# Crystals of space group P4/mmm that contain nitrogen: search by Young's modulus

Problem: which of 9 crystals of space group P4/mmm that contain nitrogen has a Young's modulus of 368.4 GPa within 4.0 GPa? The Young's modulus is calculated one candidate at a time with PBE in GPAW 26.7.0.

For each candidate, the formation energy is available from earlier calculations. The values are these:

```
candidate,formation energy (eV/atom)
ScBN2,0.1158
YAlN2,-0.9996
ZrTiN2,-1.6621
Sc3InN4,-1.3204
YInN2,-0.6637
ScAlN2,-1.3709
ZrCrN2,-1.0327
HfTiN2,-1.6575
ZrHfN2,-1.7220
```

Rule from earlier results, limited to crystals of space group P4/mmm that contain nitrogen: a higher formation energy mostly goes with a lower Young's modulus. This rule guides the choice. Calculation begins with YInN2, which gives 247.6 GPa. The result falls short of the target. The next candidate has a lower formation energy: ZrHfN2 (-1.7220 eV/atom), giving 394.9 GPa. From a straight line through the two latest results, the formation energy sought is about -1.5316 eV/atom, so HfTiN2, whose formation energy of -1.6575 eV/atom is nearest among those remaining, is calculated next. It gives 421.4 GPa. The result for HfTiN2 runs counter to the expected trend and moves away from the target, which shows that more than the formation energy is involved. Further candidates are calculated. Since the value lies above the target, ZrCrN2 is chosen for its higher formation energy of -1.0327 eV/atom. It yields 367.3 GPa. With this result the crystal matches the target of 368.4 GPa within the tolerance, and the search stops.